# Solving for the pressure at which TiSnPb2O6 (P4/mmm) reaches a target band gap

Task: find the pressure that brings the band gap of TiSnPb2O6 (P4/mmm) to 2.446 eV. The result may deviate by 0.008 eV. We compute with PBEsol in VASP 6.6.1. The search is limited to the settings 0, 4, 8 and 12 GPa.

The first run is at 0 GPa. It gives 2.285 eV. An extreme setting was tried first. The value there is too low. Only one direction is left open. Setting 8 GPa is run next. It yields 2.405 eV. A linear estimate puts the target at about 10.7 GPa. The closest setting we can use is 12 GPa. This yields 2.441 eV. The target of 2.446 eV is met within the tolerance. The search stops here.